Crystals that contain tellurium: screening by minimum direct gap

This record asks which of 9 crystals that contain tellurium has a minimum direct gap of 0.659 eV, to within 0.080 eV. The minimum direct gap is calculated for one candidate at a time with LDA in GPAW. The calculations use structures previously relaxed with a different method, r2SCAN.

Known values of mean atomic mass for all candidates:

| candidate | mean atomic mass (u) |
|---|---|
| BaGa2Te4 (Cccm) | 112.5 |
| SrCaTe2 (P4/mmm) | 95.7 |
| MgZn2Te3 (P3m1) | 89.6 |
| Zn2CdTe3 (Cmc2_1) | 104.3 |
| CaGa2Te4 (Cccm) | 98.6 |
| Ge6Te3Se2S (C2/m) | 84.0 |
| Li2TiTeO6 (R3) | 28.5 |
| ZnTe (wurtzite) | 96.5 |
| MgPb2TeO6 (Fm-3m) | 66.2 |

The choice was guided by earlier results for crystals that contain tellurium: where the mean atomic mass is higher, the minimum direct gap is mostly smaller.

The first candidate is Li2TiTeO6, with a minimum direct gap of 2.827 eV. To bring the value down, a candidate with a higher mean atomic mass is needed. MgZn2Te3, whose mean atomic mass is 89.6 u, gives 1.133 eV. Draw a straight line through the last two results. It reaches the target near a mean atomic mass of 106.7 u. The closest remaining candidate is Zn2CdTe3 (104.3 u), and it gives 0.833 eV. With the result too high, the next choice is BaGa2Te4, which has a higher mean atomic mass (112.5 u). The calculation gives 0.607 eV. As this is close enough to the target of 0.659 eV, no further crystals were examined.